## Which of the crystals of three elements has the wanted minimum optical phonon frequency

There are 11 crystals of three elements to choose from. We want one with a minimum optical phonon frequency of 159.9 cm⁻¹, give or take 5.0 cm⁻¹. We calculate one candidate at a time with LDA in SIESTA 5.4.2. Below is the bulk modulus of each candidate. These numbers are from earlier calculations.

| candidate | bulk modulus (GPa) |
|---|---|
| AlGa2As3 (I-4m2) | 73.2 |
| AlAuTe2 (I-42d) | 62.4 |
| CuAgI2 (P3m1) | 46.3 |
| ZnGaAu (half-Heusler) | 109.6 |
| GaInP2 (P-4m2) | 76.9 |
| Al2NiCu (P4/mmm) | 173.5 |
| Cd3Te2Se (Imm2) | 49.8 |
| CdCu3S4 (P3m1) | 94.8 |
| Ga2TeS (R-3m) | 67.2 |
| NaTaO2 (P6_3/mmc) | 183.0 |
| InAuO2 (R-3m) | 148.5 |

Among crystals of three elements, a higher bulk modulus mostly goes with a higher minimum optical phonon frequency. This is known from earlier results. It guided my choice.

1. First we calculate AlGa2As3. It gives 72.8 cm⁻¹.
2. That value is too low. We move to a higher bulk modulus and take Al2NiCu, whose bulk modulus is 173.5 GPa. The result is 155.8 cm⁻¹.

The value is close enough to 159.9 cm⁻¹. This crystal is the answer.